The aim is to find the pressure at which MoSiC2 (P-4m2) has a lattice parameter a of 3.0785 Å, to within 0.0020 Å. Each run uses PBEsol in VASP. Results can be obtained at 0, 2.5, 5 and 7.5 GPa, but not at intermediate settings.

Starting at 0 GPa, the calculation returns 3.1193 Å. So far the result is too high. It is known that pressure usually shortens the lattice parameters. The search therefore moves to 2.5 GPa, which gives 3.1054 Å. A linear estimate from the last two results puts the target near 7.3 GPa. The closest setting available, 7.5 GPa, gives 3.0793 Å. The search ends here, after three runs. The result is within the tolerance.

For reference, the runs are tabulated below in the sequence in which they were carried out.

```
pressure (GPa)   a (Å)
0               3.1193
2.5             3.1054
7.5             3.0793
```